This section searches for the biaxial strain in the (11-20) plane that gives K2PtC2 (P-3m1) a minimum direct gap of 1.09 eV, with a tolerance of 0.01 eV. All runs use PBEsol, as implemented in VASP. The available settings are limited to 0, +1.5, +3 and +4.5 %.

We start at 0 %, which gives 0.90 eV.
The first run sat at the limit of the available settings and fell short of the target. The next run, with +3 %, gives 1.03 eV.
A straight line through the two latest runs meets the target at roughly +4.4 %. The next run is therefore at +4.5 %, the nearest available setting, giving 1.09 eV.
The target value 1.09 eV is reached within the tolerance, which ends the search.